## Volume per atom of HfSi3GeSnN8 (Pm) as a function of pressure

The aim of this series of runs is to find the pressure at which the volume per atom of HfSi3GeSnN8 (Pm) reaches 12.72 Å³, within 0.03 Å³. Each run is a PBE calculation in VASP. The settings available for runs are 0, 1.5, 3, 4.5 and 6 GPa, and each run uses exactly one of them.

The search begins at 6 GPa, where the result is 12.32 Å³. The result up to here was too low. Given that pressure lowers the volume per atom, the appropriate next setting was 3 GPa, and it gave 12.59 Å³. A straight line through the last two runs reaches the target at about 1.6 GPa. The nearest available setting is 1.5 GPa, and the run there gives 12.73 Å³. With this the search was complete, since the result is within the tolerance.